Which shear strain between [001] and [010] gives Ti5CN4 (C2/m) the right mean nearest-neighbour distance

So, for Ti5CN4 (C2/m): which shear strain between [001] and [010] brings its mean nearest-neighbour distance to 2.0717 Å, to within 0.0004 Å? We'll work it out with LDA, using CP2K 2026.2. The runs are limited to 0, +0.75, +1.5 and +2.25 %, with nothing in between.

Our first run is at 0 %, and it comes out at 2.0803 Å. Too high on the first try, and that was at the end of the range, so there is nothing further in that direction. We go to +1.5 %, which comes out at 2.0755 Å. If you draw a straight line through the last two points, it reaches the target near +2.69 %. So we go to +2.25 %, the closest available, and get 2.0717 Å. This is close enough to 2.0717 Å, within the tolerance, so the search is done after three runs.